Our question is simple to state: what number of layers brings the band gap of GaSe (P-6m2) to 0.923 eV, to within 0.050 eV? Calculations with LDA in VASP will tell us. The geometry of each crystal comes from an earlier relaxation with PBE+D3(BJ), a separate method. Runs are available at 1, 2, 3 and 4 layers and at no other settings.

To begin, we try 3 layers. The result is 1.050 eV. We are above the target, so we need a second point to see the trend. At 4 layers we get 0.907 eV. We are now close enough to the target of 0.923 eV, and the search is complete after two runs.